Which biaxial strain in the (001) plane brings the minimum direct gap of InCuGeSe4 (I-4) to 1.721 eV within 0.010 eV? GLLB-SC runs in GPAW 26.7.0 decide it. The input structures are r2SCAN relaxed structures. Runs are possible only at -2, -1, 0, +1 and +2 %.

At +2 % the result is 1.804 eV.

With the first run at an end of the range and its value too high, only one direction is left. Running 0 % gives 1.718 eV.

The target of 1.721 eV is met within tolerance, so the search stops here.

Interpolated between the runs, the setting for exactly 1.721 eV is about +0.07 %.